Finding the biaxial strain in the (010) plane at which Zn2NiCu (Pmmm) has a desired volume per atom

To establish the biaxial strain in the (010) plane at which the volume per atom of Zn2NiCu (Pmmm) equaled 12.609 Å³ to within 0.003 Å³, a series of PBE calculations was run in the unnamed plane-wave code. Only the settings -2.4, -1.2, 0, +1.2 and +2.4 % were available for the calculations.

The first run, at 0 %, gave 12.548 Å³. The next step followed from the fact that stretching a crystal usually gives it more volume. Given that the value so far was too low, +1.2 % was evaluated and produced 12.610 Å³. With this value within the tolerance, the search ended. Interpolated between the runs, the value of 12.609 Å³ corresponded to a setting of about +1.18 %.